Which of 8 crystals of space group P-3m1 that contain silicon has a transverse speed of sound of 2.8 km/s, within 0.1 km/s? We calculate the transverse speed of sound with PBEsol in the unnamed code, one candidate at a time.

For every candidate, the mean atomic mass is already known. It is given in the following table.

```
candidate  mean atomic mass (u)
Zr2SiN3                    42.1
Pd3Si2                     75.1
SiC5                       14.7
Nb4Si2CN                   56.7
SiGe5                      65.2
ZrSi2N3                    31.6
SiSn5                     103.6
LaSi2Ge2                   68.1
```

In earlier results for crystals of space group P-3m1 that contain silicon, the mean atomic mass and the transverse speed of sound mostly move in opposite directions, so a higher mean atomic mass points to a lower transverse speed of sound. This guides the choice.

We begin with Nb4Si2CN. Its transverse speed of sound comes out as 3.9 km/s.

The value lies above the target. We therefore choose a crystal with a higher mean atomic mass, namely Pd3Si2 (75.1 u), which gives 2.0 km/s.

From a linear estimate, a mean atomic mass of about 67.4 u should hit the target. Of the remaining crystals, LaSi2Ge2 is closest at 68.1 u, and its result is 2.5 km/s.

Drawing a straight line through the previous two points, the target should be near a mean atomic mass of 63.9 u. The nearest remaining candidate is SiGe5, at 65.2 u, which gives 3.3 km/s.

The search ends without finding the crystal. As the rule guiding the search and the results so far suggest, its mean atomic mass should be between 65.2 u and 68.1 u. No candidate that has not yet been tried lies in this interval. Of the crystals computed, LaSi2Ge2 gave the closest value, 2.5 km/s.